## Finding the biaxial strain in the (100) plane at which SiO2 (rutile) reaches the wanted volume per atom

Using non-SCC DFTB in DFTB+, we search for the biaxial strain in the (100) plane at which the volume per atom of SiO2 (rutile) equals 7.325 Å³ within 0.010 Å³. Calculations can be run at -2, -1, 0, +1 and +2 % and at no other settings.

At 0 %, the first run gives 7.480 Å³. It is known that stretching a crystal usually gives it more volume. With the value too high, the next setting is -1 %, and it gives 7.409 Å³.

A straight line through the last two results meets the target at about -2.2 %, so we run at the nearest available setting, -2 %, and get 7.331 Å³. This is within tolerance of the target, so the search ends.